Selecting a crystal from crystals that contain platinum by its mean nearest-neighbour distance

Among 13 crystals that contain platinum, the workflow searches for one with a mean nearest-neighbour distance of 2.7687 Å within 0.0300 Å. The mean nearest-neighbour distance is obtained from PBEsol calculations in Quantum ESPRESSO 7.5, one candidate at a time. The search is guided by the mean atomic mass, which is known for each candidate and listed here.

\begin{tabular}{lrr}
\hline
candidate & structure & mean atomic mass (u) \\
\hline
Ca2PtRhO6 & C2/m & 47.4 \\
Ti3Pt & Pm-3n & 84.7 \\
La2PtGeO6 & R-3 & 64.2 \\
CuPt & R-3m & 129.3 \\
Pt3IrSi2Ge2 & Pm & 122.4 \\
Fe2Ni5Pt & P4/mmm & 75.0 \\
YScPt2Sb2 & P-4m2 & 127.9 \\
Fe2NiPt & I4/mmm & 91.4 \\
PtIr & P-3m1 & 193.7 \\
PtMoSi & half-Heusler & 106.4 \\
Ba2Zr2Pt3O8 & I4/mmm & 78.0 \\
CoPt3 & Cu3Au type & 161.0 \\
CuAu2Pt3 & C2/m & 173.8 \\
\hline
\end{tabular}

Among crystals that contain platinum, a higher mean atomic mass has mostly gone with a larger mean nearest-neighbour distance in earlier results. This trend guides the choice of candidates.

1. For the first candidate, Fe2Ni5Pt, the calculation gives 2.4781 Å.
2. The result is below the target. The search therefore moves to a crystal with a higher mean atomic mass, YScPt2Sb2 (127.9 u), which gives 2.7647 Å.

With this result inside the tolerance, the crystal is identified, and the workflow stops after two runs.